## Which pressure gives BP (zinc blende) the lattice thermal conductivity at 300 K we want?

Using PBEsol in VASP, we search for the pressure at which the lattice thermal conductivity at 300 K of BP (zinc blende) equals 586.0 W/(m K) within 10.0 W/(m K). You can only run the calculation at the following settings: 0, 3, 6 and 12 GPa.

The calculation at 0 GPa comes out at 505.4 W/(m K).

Our first run sat at the end of the range of settings, and its value came out too low. Only settings on one side remain, so we try 6 GPa next, which gives 611.9 W/(m K).

The target lies between the results at 0 GPa and 6 GPa, so the next run is at 3 GPa, between the two. It gives 558.5 W/(m K).

The target of 586.0 W/(m K) sits between the results for 3 GPa and 6 GPa, but no setting lies between these two, and neither result is within the tolerance. The closest is 6 GPa, with 611.9 W/(m K). A straight line through both results hits the target at about 4.5 GPa.